Among 9 crystals of space group P6_3/mmc that contain phosphorus, I looked for one with an elastic constant C33 of 28.9 GPa within 5.0 GPa, calculating the elastic constant C33 with PET-OMat-S in UPET for one candidate at a time.

Table 1 lists the formation energy of each candidate, taken from earlier calculations.

```
candidate  formation energy (eV/atom)
Ti2SnP                          −0.82
Ba3NaP                          −0.47
Li2AuP                          −0.61
Nb2BP                           −0.80
Na3P                            −0.35
Li2AgP                          −0.51
MgCuP                           −0.40
MgVP2                           −0.51
Sc2BiP                          −1.08
```

I chose candidates using a trend seen in earlier results for crystals of space group P6_3/mmc that contain phosphorus: those with a higher formation energy mostly have a lower elastic constant C33.

I began with Ti2SnP and found an elastic constant C33 of 178.2 GPa. That is too high. Moving to a higher formation energy, I calculated Ba3NaP, whose formation energy is −0.47 eV/atom, and found 29.5 GPa. This agrees with 28.9 GPa within the tolerance, so no further candidates needed to be examined.